Finding the pressure at which TaNbO4 (Cmmm) reaches a given lattice parameter c

Consider TaNbO4 (Cmmm). Calculations with PBEsol in GPAW 26.7.0 are used to find the pressure at which its lattice parameter c equals 2.8617 Å, to within 0.0020 Å. Only the settings 0, 3, 6 and 9 GPa are open to calculation, so the search proceeds over this list alone.

We begin at 6 GPa and obtain 2.8512 Å. So far the value is too low. Since pressure usually shortens the lattice parameters, the next setting should lie on the side that corrects this, and we therefore try 0 GPa, which gives 2.8748 Å. If the last two results are joined by a straight line, the target falls at about 3.3 GPa. We calculate at 3 GPa, the available setting nearest to it, and get 2.8628 Å. The result lies within the tolerance, and the search for 2.8617 Å is complete after three runs.